# A target density among crystals that contain tungsten

We are looking among 9 crystals that contain tungsten for one with a density of 5.956 g/cm³, give or take 0.400 g/cm³. Each candidate is calculated separately with PBEsol in Quantum ESPRESSO 7.5. Here is the mean atomic mass of every candidate, which we know beforehand.

| candidate | mean atomic mass (u) |
|---|---|
| FeW3 (Fm-3m) | 151.84 |
| W5Mo2 (C2/m) | 158.73 |
| WMo5 (P4/mmm) | 110.60 |
| WMoC2 (P-3m1) | 75.95 |
| Li2W2O7 (P-1) | 44.87 |
| Ti2CrWC4 (R-3m) | 47.45 |
| Nb3Al2WC2 (P3m1) | 67.57 |
| HfNb2WN2 (P4mm) | 96.03 |
| W5Te8 (C2/m) | 149.23 |

The choice follows a trend seen for crystals that contain tungsten. Earlier results show that a higher mean atomic mass mostly comes with a higher density. The first candidate is FeW3, and its density comes out as 17.287 g/cm³. Above the target, so a lower mean atomic mass is next: Li2W2O7 with 44.87 u. Result: 6.033 g/cm³. That matches the target 5.956 g/cm³ within the tolerance, so this is the crystal we wanted.